Screening chlorine-doped crystals by change in volume per atom

We search 9 chlorine-doped crystals for a change in volume per atom of -0.85 %. The tolerance is 0.20 %. Candidates are calculated one at a time with r2SCAN in GPAW.

The distance to the site's neighbours of every candidate is known from earlier calculations. Here they are.

| candidate | crystal structure | defect | mean distance to neighbours (Å) |
|---|---|---|---|
| Cd2HgS3 | I-4m2 | Cl-doped, cell of 30 atoms | 2.79 |
| BaBrF | P4/nmm | Cl-doped, cell of 24 atoms | 3.39 |
| GeSn3O8 | Immm | Cl-doped, cell of 24 atoms | 2.39 |
| Zn3Se2S | P3m1 | Cl-doped, cell of 24 atoms | 2.58 |
| Zr3TiO8 | I-42m | Cl-doped, cell of 24 atoms | 2.58 |
| SiC | wurtzite | Cl-doped, cell of 36 atoms | 2.41 |
| Al2GaF9 | Cmmm | Cl-doped, cell of 24 atoms | 2.18 |
| Ba3HfTi2O9 | Pmm2 | Cl-doped, cell of 30 atoms | 2.48 |
| ScAl2InO6 | P-3m1 | Cl-doped, cell of 40 atoms | 2.24 |

Earlier results on chlorine-doped crystals help here. Where the distance to the site's neighbours is larger, the change in volume per atom is mostly smaller. The next candidate is chosen on this basis.

We calculate Cl-doped Cd2HgS3 first. Its change in volume per atom is 1.99 %. Above the target, so we move to a larger distance to the site's neighbours. Cl-doped BaBrF (3.39 Å) yields -0.95 %. This is the crystal we were looking for. Its result matches the target, -0.85 %.